The strain along [001] under uniaxial stress required for the density of VAlFe2 (Heusler) to reach 7.08 g/cm³, within a tolerance of 0.01 g/cm³, is located by a series of PBEsol runs in VASP. Runs could be performed at -4.5, -3, -1.5 and 0 % only.

An initial run at 0 % yields 7.02 g/cm³. Because stretching a crystal usually lowers its density and the current value was too low, -3 % was chosen for the next run, giving 7.14 g/cm³. A straight line through the last two runs reaches the target at about -1.5 %. The nearest available setting, -1.5 %, gives 7.08 g/cm³. The result falls within the tolerance, and the search was terminated at this point.

The calculations described above are collected below, ordered as they were performed.

\begin{tabular}{lr}
\hline
strain (\%) & density (g/cm³) \\
\hline
0 & 7.02 \\
-3 & 7.14 \\
-1.5 & 7.08 \\
\hline
\end{tabular}